For ScAl3 (Cu3Au type), the question is which biaxial strain in the (110) plane gives a volume per atom of 16.495 Å³, with a tolerance of 0.050 Å³. The runs use PET-OMAD-S in UPET 0.3.1. Calculations are available only at -4.5, -3, -1.5 and 0 %.

The calculation at 0 %, the first in the series, gives 16.863 Å³. So far the value is too high. It is known that stretching a crystal usually gives it more volume, and this points to -1.5 % as the next setting. The calculation there gives 16.485 Å³. The search ends at -1.5 %, where the value of 16.485 Å³ meets the target, after two runs.